The question is which of 12 crystals that contain oxygen has a minimum direct gap of 3.672 eV, within 0.100 eV. The minimum direct gap is calculated for one candidate at a time with PBEsol0 in the unnamed plane-wave code. The structures used were not relaxed with the present method but had been relaxed earlier with PBE. The following table lists the mean atomic mass of the candidates, which is known beforehand.

```
candidate	mean atomic mass (u)
Hf3SnO8 (P4/mmm)	65
YAlO3 (cubic perovskite)	33
ZrSO (P4/nmm)	46
In2MoO6 (P4_2/mnm)	47
Y2TaPO8 (Cm)	43
LuYAl2O6 (I-42m)	41
KBiO2 (R-3m)	70
Li2TaNbO6 (R3)	38
Mg2ZnO3 (Immm)	27
Li2NbVO6 (R3)	25
SrCeO3 (P3m1)	55
Ca2ZrHfO6 (I4/m)	45
```

Among crystals that contain oxygen, minimum direct gap mostly falls as mean atomic mass rises according to earlier results. This trend was used to pick the next candidate. For YAlO3, taken as the first candidate, 5.711 eV is obtained. Too high a value is obtained, so the search moves to a higher mean atomic mass. SrCeO3, at 55 u, gives 4.319 eV. Taking the last two results as a straight line, the target corresponds to a mean atomic mass of roughly 65 u. Hf3SnO8 (65 u) is the nearest remaining candidate, and 3.725 eV is obtained for it. Hf3SnO8 meets the target with 3.725 eV, after three runs.